## Which strain along [11-20] under uniaxial stress gives the target band gap for BN (wurtzite)

The target was a band gap of 6.55 eV for BN (wurtzite), with a tolerance of 0.02 eV, and the setting to find was the strain along [11-20] under uniaxial stress. All runs used HSE06@PBE in GPAW 26.7.0. The structures were not relaxed in these runs, as that had already been done with PBEsol. I was limited to runs at -3, -2, -1 and 0 %, so no intermediate settings were tried.

Starting at -3 %, I got 6.29 eV. The result from the first run, made at an end setting, was too low. Because no setting existed past that end, the search could only continue in one direction, and -2 % gave 6.40 eV.

From a linear estimate based on the last two runs, the target lay at about -0.6 %. I used -1 %, the nearest setting available, and got 6.49 eV. The last two runs, joined by a straight line, pointed to about -0.3 %. The closest setting I could use was 0 %, and it gave 6.59 eV. No setting hit the target. The results for -1 % and 0 %, which are neighbours among the available settings, bracketed 6.55 eV, but neither was within the tolerance. The closest was 0 % at 6.59 eV, and a straight line between the two results reaches the target at about -0.4 %.

Below is the full list of runs, in the same order as they were made.

\begin{tabular}{lr}
\hline
strain (\%) & band gap (eV) \\
\hline
-3 & 6.29 \\
-2 & 6.40 \\
-1 & 6.49 \\
0 & 6.59 \\
\hline
\end{tabular}